## Finding a target effective hole mass among crystals of 5 elements

We look for a crystal with an effective hole mass of 1.183 mₑ, within 0.040 mₑ. There are 15 crystals of 5 elements to choose from. Each candidate is calculated on its own, with PBEsol in the unnamed plane-wave code.

Here is the band gap for each candidate, taken from earlier calculations.

| candidate | structure | band gap (eV) |
|---|---|---|
| ZnCu2SiSe2S2 | C2 | 0.8 |
| AlGa4InAs2P4 | Cm | 1.2 |
| Al3In3SbAs3P2 | P31m | 0.7 |
| Al4Ga2Sb3As2P | Pm | 0.3 |
| K2Ag2SiGeO6 | C2 | 1.2 |
| Cd2SiGeAsP3 | P1 | 1.0 |
| Zr3Mn3Ir3SiGe2 | Imm2 | 0.4 |
| TiZn3NiSiO8 | R3m | 1.3 |
| LaNbPb2S3O3 | Pmm2 | 1.6 |
| ZnAlGaSiAs4 | I-4 | 1.1 |
| LaTaSiGeO8 | I-4m2 | 3.2 |
| AlGa3SbAs2P | Cm | 0.4 |
| Y3ScGa4In4N12 | P3m1 | 1.2 |
| AlGa4SbAsP3 | Cm | 0.7 |
| Ag2SeC2SN2 | Pm | 1.9 |

Among crystals of 5 elements, the effective hole mass is mostly larger where the band gap is larger. This is known from earlier results. We choose candidates with it in mind.

We start with Y3ScGa4In4N12. Its effective hole mass comes out as 0.696 mₑ. The value is below the target. So the next crystal should have a larger band gap. Ag2SeC2SN2 has 1.9 eV, and it gives 0.597 mₑ. Against the rule of thumb, Ag2SeC2SN2 moves us away from the target. The band gap is clearly not all that counts. The search continues. To raise the result, we choose a larger band gap. The candidate LaTaSiGeO8 (3.2 eV) gives 1.196 mₑ. This matches the target of 1.183 mₑ. The search ends here.